In this example we have 10 crystals that contain tantalum and want to find one whose density is 9.654 g/cm³, within 0.200 g/cm³. The density is calculated for one candidate at a time, using MACE-MPA-0 in MACE. Before calculating anything, we collect the known mean atomic mass of every candidate in a table.

```
candidate  structure  mean atomic mass (u)
BaCaTa2O6      I-42m                  63.5
ZrTaAlC        P-6m2                  77.8
Ti2TaNbO8       C222                  41.5
TaIr6SiGe        P-6                 159.4
Sc2TaNbO8       Immm                  41.0
TaV2MoP4       P-6m2                  62.8
TaB2        P6_3/mmc                  67.5
NaTiTa2O6      Fm-3m                  52.9
TaW3Si8         Cmmm                  79.8
RbTaO3          Amm2                  62.9
```

For crystals that contain tantalum, earlier results suggest that a higher mean atomic mass usually goes together with a higher density. This gives us a useful hint about which candidate to try next. A first calculation for TaV2MoP4 gives 7.372 g/cm³. This is too low, so we next try a crystal with a higher mean atomic mass: TaW3Si8, whose mean atomic mass is 79.8 u. It gives 9.664 g/cm³. TaW3Si8 meets the target with 9.664 g/cm³, so the search ends after two runs.